Sought is a crystal among 13 crystals of space group Imm2 whose longitudinal speed of sound lies within 0.10 km/s of 7.42 km/s. Calculations use PET-OMat-S in UPET, one candidate after another. Known in advance is the mean atomic mass of every candidate:

| candidate | mean atomic mass (u) |
|---|---|
| Fe2CoNi | 57.3 |
| Zn3SeS2 | 56.5 |
| Si4GeSn | 50.6 |
| NiPtW | 145.9 |
| Ga2InSb2As | 95.5 |
| Ga5AsP3N | 53.0 |
| YScInN3 | 48.5 |
| TaNbCrC3 | 60.3 |
| Nb2AsP | 72.9 |
| TiNb3N4 | 47.8 |
| CoNiPt | 104.2 |
| AlGa2AsP2 | 50.5 |
| NiPdPtSi6 | 58.7 |

For crystals of space group Imm2, earlier results suggest that a higher mean atomic mass mostly comes with a lower longitudinal speed of sound. The candidates are picked with this in mind. The search begins with AlGa2AsP2, which gives 5.86 km/s. That is too low, so a crystal with a lower mean atomic mass comes next: TiNb3N4, with a mean atomic mass of 47.8 u. It gives 8.80 km/s. Too high. Next is YScInN3, chosen for its higher mean atomic mass of 48.5 u, and it gives 6.84 km/s. Answer: none of the remaining candidates. To reach the target of 7.42 km/s, the wanted crystal would need a mean atomic mass from 47.8 u to 48.5 u, judging by the results so far and the rule used in the search. No untried candidate lies in that range. The nearest result came from YScInN3, at 6.84 km/s.